We seek the biaxial strain in the (010) plane at which the maximum atomic spin moment of VWO4 (P2_1/c) reaches 1.82 μB within 0.01 μB, using calculations with PBE in GPAW 26.7.0. The accessible settings are limited to -1.6, -0.8, 0, +0.8 and +1.6 %.

A first run at 0 % gives 1.78 μB. Too low, but with one run the direction is unknown. A second run at +1.6 % gives 1.86 μB.

From a straight line through the last two results, the target lies at about +0.80 %. We run at +0.8 %, the nearest setting available, and obtain 1.82 μB. This is within tolerance of the target, and the search ends.

The table below gives every run in chronological order.

| strain (%) | max. spin moment of an atom (μB) |
|---|---|
| 0 | 1.78 |
| 1.6 | 1.86 |
| 0.8 | 1.82 |